Looking through crystals that contain selenium for a suitable mean nearest-neighbour distance

The task is to find which of 9 crystals that contain selenium comes to a mean nearest-neighbour distance of 2.59 Å, allowing 0.01 Å. The candidates are calculated with PET-OMat-S+D3(BJ) in UPET, one at a time.

Each candidate's mean atomic mass is known in advance and appears in the table below.

| candidate | mean atomic mass (u) |
|---|---|
| Zn5Te4Se (Imm2) | 91.63 |
| Ga8Te4Se3S (P3m1) | 83.57 |
| HfSn2Se5S (Cm) | 93.65 |
| ZrHf2Se6 (C2/m) | 102.45 |
| WMo2Te2Se2S2 (P3m1) | 94.78 |
| Zn3HgSeS3 (P3m1) | 71.49 |
| Cd4TeSe2S (Pm) | 95.91 |
| GaTlTeSe (P3m1) | 120.17 |
| Zn3CdTe2Se2 (P3m1) | 90.21 |

For crystals that contain selenium, previous calculations suggest that a higher mean atomic mass usually goes together with a larger mean nearest-neighbour distance. The search made use of this trend.

The first calculation is for HfSn2Se5S and gives 2.66 Å.

The result lies above the target, so Ga8Te4Se3S is tried next, as its mean atomic mass is lower (83.57 u). It gives 2.51 Å.

A linear estimate points to a mean atomic mass of about 88.95 u. Among the remaining crystals, Zn3CdTe2Se2 is closest (90.21 u). For it, 2.55 Å is found.

The value is too low. The next choice is therefore Zn5Te4Se, which has a higher mean atomic mass of 91.63 u, and its result is 2.56 Å.

Taking the results so far together with the rule that guided the search, the crystal we were looking for should have a mean atomic mass between 91.63 u and 93.65 u. None of the remaining candidates falls in that range, so the search ends here without a match. The closest result was that of Zn5Te4Se, at 2.56 Å.